**The minimum direct gap of SnO2 (rutile) as a function of biaxial strain in the (100) plane**

For SnO2 (rutile), we search for the biaxial strain in the (100) plane that gives a minimum direct gap of 2.95 eV within 0.02 eV. The runs use mBJ in VASP. Structural relaxation was done separately, with HSE06. Calculations are available only at 0, +1, +2 and +3 %.

We start at 0 %. This gives 3.06 eV. The search began at an end of the available settings. That result exceeds the target. The next candidate is +2 %, on the only side left. It yields 2.82 eV. The last two runs suggest, by a straight line, about +0.9 %. The closest setting we can use is +1 %. It yields 2.94 eV. This is within the tolerance of the target, so the search stops.